The aim is to find the biaxial strain in the (110) plane at which TiO2 (I4_1/amd) reaches a strain normal to the plane of −1.074 %, to within 0.100 %. We use RPBE calculations, run in SIESTA 5.4.2. We can only run the calculation at -1, -0.5, +0.5 and +1 %.

Our first run is at −1 % and gives 1.095 %. With the value too high at this point, the physics helps: a crystal that is stretched in a plane usually gets thinner across it. Following that, the next setting is −0.5 %, which gave 0.550 %. Following a straight line through the last two runs, the target falls at about +0.99 %. So the next run is at +1 %, the nearest available setting, giving −1.093 %. That falls within the tolerance, which finishes the search after three runs.